## Volume per atom of Bi2SO2 (Pnnm) as a function of pressure

At which pressure does the volume per atom of Bi2SO2 (Pnnm) reach 16.72 Å³, within 0.10 Å³? We answer this with PBEsol calculations in the unnamed plane-wave code. The accessible settings are restricted to 0, 4, 8, 12 and 16 GPa.

A first calculation at 8 GPa yields 16.16 Å³. Because pressure lowers the volume per atom, a value that is too low points to 0 GPa. It gives 17.38 Å³. The last two results, joined by a straight line, meet the target near 4.3 GPa. At 4 GPa, the closest available setting, the value is 16.70 Å³. This meets the target of 16.72 Å³ within tolerance, ending the search after three runs.